# Finding a match for a given band gap in crystals of space group Pm

This memo tracks a search over 10 crystals of space group Pm. Target band gap: 0.4 eV, within 0.1 eV. Runs use PW91 in GPAW, one crystal at a time. All geometries come from a prior relaxation with PBE.

The table lists the known mean atomic mass of each candidate.

| candidate | mean atomic mass (u) |
|---|---|
| Mg3Zn5O8 | 33.0 |
| Cu3Ag3Sn2 | 94.0 |
| AlGaBP3 | 33.4 |
| Zr4HfTi2NbSi8 | 59.8 |
| Zn2CdSnO4 | 53.2 |
| Mg3Hg5O8 | 75.2 |
| Mg3Cd5O8 | 47.7 |
| BeCd2HgSe4 | 93.8 |
| Ge2TeS | 76.2 |
| ZnHg5Se5S | 124.6 |

For crystals of space group Pm, earlier results show a trend: those with a higher mean atomic mass mostly have a smaller band gap. The search uses this. First candidate: Ge2TeS. Its band gap is 0.2 eV. Too low. Next is a crystal with a lower mean atomic mass: Zr4HfTi2NbSi8, at 59.8 u. It gives 0.0 eV. The result for Zr4HfTi2NbSi8 moved away from the target, against the rule of thumb. The mean atomic mass does not decide alone. The search continues. Since the result is too low, the next candidate has a lower mean atomic mass. AlGaBP3 (33.4 u) gives 0.9 eV. Linear estimate from the last two results: mean atomic mass near 48.1 u. Closest remaining candidate: Mg3Cd5O8, at 47.7 u. Result: 0.6 eV. By a straight line through the last two results, the target lies near 57.2 u in mean atomic mass. Zn2CdSnO4 is closest at 53.2 u. It gives 0.3 eV. This is the crystal in question, and the search is done.